## Searching crystals of three elements for a target band gap

This part of the data set looks for a crystal among 12 crystals of three elements whose band gap is 3.0 eV, to within 0.1 eV. Candidates are calculated one after the other with sX-LDA in VASP. The geometries come from an earlier relaxation with HSE06 and were kept as they were for the present calculations. Each candidate's mean atomic mass was already known, and these values are collected below.

| candidate | structure | mean atomic mass (u) |
|---|---|---|
| CdCN2 | R-3m | 38.11 |
| BaCu2O2 | I4_1/amd | 59.28 |
| AgGaS2 | I-42d | 60.43 |
| Mg5TeSe4 | I4/m | 56.50 |
| ScGaN2 | R-3m | 35.67 |
| Sc2Ge2O7 | C2/m | 31.56 |
| Ca5TeSe4 | I4/m | 64.39 |
| MgZnSe2 | R3m | 61.91 |
| YTaO4 | P2/c | 55.64 |
| LaLuSe3 | Pnma | 110.16 |
| HfTi3Se8 | P1 | 79.49 |
| MgHgS2 | Cm | 72.25 |

In earlier results for crystals of three elements, a smaller band gap mostly appears together with a higher mean atomic mass, and the search used this relation to decide which candidates to calculate. The search starts with Ca5TeSe4, whose band gap comes out at 2.5 eV. Being below the target, this calls for a lower mean atomic mass. The next candidate is therefore Mg5TeSe4, whose mean atomic mass of 56.50 u leads to 1.7 eV. With Mg5TeSe4, the result moved the wrong way despite the rule of thumb, so other factors besides the mean atomic mass play a part. The search is continued. Since the value lies below the target, the search moves to a lower mean atomic mass and takes CdCN2 (38.11 u), which yields 3.1 eV. With this the search ended, since this crystal meets the target of 3.0 eV, after three runs in total.